## AlCoAg (P3m1): the biaxial strain in the (0001) plane that gives a chosen volume per atom

The question here is the biaxial strain in the (0001) plane at which the volume per atom of AlCoAg (P3m1) comes to 14.69 Å³, within 0.02 Å³. It is answered by calculations with CHGNet 0.3.0 in the chgnet package. Calculations can be done at 0, +0.8, +1.6 and +2.4 % and at no other setting.

Starting at 0 %, the result is 14.56 Å³.

It is known that stretching a crystal usually gives it more volume. With the current value too low, the search continues at +0.8 %, which yields 14.70 Å³.

This agrees with 14.69 Å³ to within the tolerance, and the search is complete.